# Finding the strain along [0001] under uniaxial stress at which SiC (P3m1) reaches a set minimum direct gap

Target: a minimum direct gap of 4.115 eV for SiC (P3m1), with a tolerance of 0.004 eV. The setting to vary is the strain along [0001] under uniaxial stress, and the calculations use HSE06@PBE in GPAW 26.7.0. These calculations start from structures that had already been relaxed with PBEsol. The settings available for the runs are 0, +1.5, +3 and +4.5 %, and no others.

At 0 %, the first result is 4.162 eV.

The value from the first run, made at the extreme setting, is too high. With only one direction left, we take +3 % next. The result is 4.115 eV.

That meets the target: at +3 % the value is 4.115 eV. This took two runs.